The question here is what strain along [110] under uniaxial stress brings the transverse strain of TiRu (CsCl type) to 0.83 %, to within 0.07 %. Calculations with PBE in VASP 6.6.1 answer it. Calculations were possible at -2.4, -1.2, +1.2 and +2.4 %, and at no other settings.

First run at −1.2 %: 0.38 %.

A crystal that is stretched in one direction usually shrinks across it. Given that the value is too low, −2.4 % is the sensible next setting, and it gives 0.78 %. That meets the target of 0.83 % within the tolerance. The search is finished.